Selecting a crystal from crystals that contain sodium by its formation energy

Goal: one of 13 crystals that contain sodium with a formation energy of -1.908 eV/atom, within 0.090 eV/atom. Candidates are calculated singly with LAK in VASP.

From earlier calculations I already have the volume per atom for every candidate:

```
candidate          volume per atom (Å³)
NaSiNO (R3m)                       16.5
NaCNO (R3m)                        13.3
NaAsSe2 (R3m)                      24.1
NaSbO3 (R-3)                       12.9
NaTaO3 (R3c)                       12.0
NaLiCl2 (R-3m)                     19.1
Na2MoO4 (spinel)                   13.1
Na2TaNbO6 (Fm-3m)                  12.5
NaAgCl2 (R-3m)                     22.3
NaCuSe (P4/nmm)                    19.0
NaPCO (R3m)                        19.6
Na2WO4 (spinel)                    13.3
Na2IBr (P4/mmm)                    30.4
```

The choice follows what earlier results show for crystals that contain sodium, namely that the formation energy tends to rise with the volume per atom. First I calculate NaTaO3 and get -3.009 eV/atom. The result is below the target. Next is NaCuSe, with a larger volume per atom of 19.0 Å³, which gives -0.721 eV/atom. A straight line through the last two results puts the target at a volume per atom of about 15.4 Å³. Of the candidates left, NaSiNO comes nearest, with 16.5 Å³, and it gives -0.714 eV/atom. The result for NaSiNO moved away from the target, against the rule of thumb, so the volume per atom is not all that counts. I continue the search. Since the value is too high, a crystal with a smaller volume per atom comes next. That is Na2TaNbO6, at 12.5 Å³, and it yields -2.895 eV/atom. Since this falls short, the next candidate should have a larger volume per atom. I choose NaCNO, at 13.3 Å³, and get -1.132 eV/atom. That is too high, so I take a crystal with a smaller volume per atom next: NaSbO3, whose volume per atom is 12.9 Å³. It gives -1.934 eV/atom. This is the crystal I was looking for, so the search ends here.